Runs at different values of the share of Se replaced by S were performed with PBEsol in GPAW in order to bring the band gap of CsK3Se6 (Cm) to 1.069 eV, within 0.030 eV. Runs are possible at 0, 16.7, 66.7, 83.3 and 100 % only, and no other settings were considered.

The first calculation, at 0 %, gives 0.713 eV. Since the value at the extreme setting used first was too low, the search was continued on the only remaining side, with 66.7 %. A value of 1.063 eV was obtained. The result therefore agrees with the target of 1.069 eV within the tolerance, so no further runs were made. In total, two runs were required.